At which share of N replaced by C does the density of Ti2N (I4_1/amd) reach 4.532 g/cm³, within 0.010 g/cm³? Runs with MACE-MPA-0 in MACE 0.3.16 answer this. Only the settings 0, 25, 50, 75 and 100 % are available for calculation, and no values in between can be run.

The search begins at 100 %, with a result of 4.477 g/cm³. The first run used the setting at one end of the range, and its result was too low. Only settings on one side remain, so the next run used 75 %, which gave 4.538 g/cm³. Since the result is within the tolerance, the search ends. Exactly 4.532 g/cm³ would fall near 77.5 %, interpolated from the runs.